The goal is to find the strain along [0001] under uniaxial stress that brings the minimum direct gap of MgZnSe2 (R-3m) to 0.54 eV, with a tolerance of 0.01 eV. Each run is a PBEsol calculation in Quantum ESPRESSO. Keep in mind that runs exist for -3.6, -2.4, -1.2 and 0 % only.

The first run, at 0 %, gives 0.62 eV. Our first run sat at the end of the range of settings, and its value came out too high. Only settings on one side remain, so we try -1.2 % next, which gives 0.59 eV. The linear estimate from the last two runs is about -3.2 %. Of the available settings, -3.6 % is nearest. It gives 0.49 eV. Drawing a straight line through the last two results, we expect the target at about -2.4 %. We run at the closest available setting, -2.4 %, and get 0.54 eV. This is within the tolerance, so the search ends here.

To keep track, every run mentioned above is listed here in the order in which it was made.

| strain (%) | minimum direct gap (eV) |
|---|---|
| 0 | 0.62 |
| -1.2 | 0.59 |
| -3.6 | 0.49 |
| -2.4 | 0.54 |